This part of the report searches for the biaxial strain in the (0001) plane that gives Pb6SeS5 (P-3m1) a mean nearest-neighbour distance of 3.025 Å, within 0.002 Å, based on calculations with PET-OMat-S in UPET. Only the settings -2.4, -1.2, 0, +1.2 and +2.4 % were available for the runs.

A first run was made at -2.4 % and gave 2.991 Å. Physics gives a clear hint here: stretching a crystal usually moves its atoms apart. With the value too low, the next setting to try was 0 %, and it produced 3.013 Å.

A straight line through the last two runs reaches the target at about +1.3 %, so the next run was made at the nearest available setting, +1.2 %, which gives 3.024 Å. That is within the tolerance, so this run concluded the search.